Calculations with PBEsol in VASP 6.6.1 are used to identify which of 9 films with (100) faces has an ionisation energy of 6.13 eV, to within 0.06 eV. They are done one candidate at a time.

The mean nearest-neighbour distance of each candidate is known from earlier calculations and is listed in the following table.

| candidate | crystal structure | film | mean nearest-neighbour distance (Å) |
|---|---|---|---|
| BSbO4(100) | I-4 | 4.8 Å | 1.503 |
| SrLaGaO4(100) | I4mm | 7.7 Å | 2.109 |
| Ta2O5(100) | Pmmn | 5.8 Å | 1.905 |
| Sc2Al2InN5(100) | C2/m | 17.6 Å | 2.056 |
| Hf3Ti2O10(100) | – | 9 Å, Ti at the surface | 1.972 |
| Al3SbAs2(100) | Imm2 | 10.3 Å | 2.481 |
| Ga5As3P2(100) | Imm2 | 7.9 Å | 2.365 |
| Sr2ZrTiO6(100) | I4/m | 5.6 Å | 2.007 |
| AlGaInAs3(100) | Imm2 | 8.2 Å | 2.477 |

For films with (100) faces, earlier results indicate that a larger mean nearest-neighbour distance mostly goes with a lower ionisation energy, and the choice of candidates is guided by this.

For Sc2Al2InN5(100), taken first, the result is 3.98 eV.

The result falls short of the target. The next candidate therefore has a smaller mean nearest-neighbour distance: BSbO4(100) (1.503 Å), which gives 6.34 eV.

Since the value lies above the target, Ta2O5(100) follows, with its larger mean nearest-neighbour distance of 1.905 Å. It yields 6.11 eV.

With this value the target of 6.13 eV is met within the tolerance, and this crystal is taken as the one sought.